## The biaxial strain in the (0001) plane needed for a given band gap of NaLiS2 (P6_3/mmc)

The aim is a band gap of 2.12 eV for NaLiS2 (P6_3/mmc), within 0.01 eV, by changing the biaxial strain in the (0001) plane. Each setting was calculated with HSE06, using VASP. Before these calculations, the structures were relaxed with PBE, which is a different method from the one used for the values here. One thing to be aware of is that the setting cannot be varied freely. Runs are possible at 0, +0.75, +1.5 and +2.25 % and at no other values.

At 0 %, the starting point, the result is 2.02 eV.

Starting at an extreme setting has a useful consequence here: the value was too low, so every remaining candidate lies on the same side. The next run used +0.75 % and returned 2.07 eV.

The last two points, joined by a straight line, hit the target at about +1.50 %. The nearest setting to that is +1.5 %, which comes out at 2.12 eV.

This is close enough to the target of 2.12 eV, and the search ends after three runs.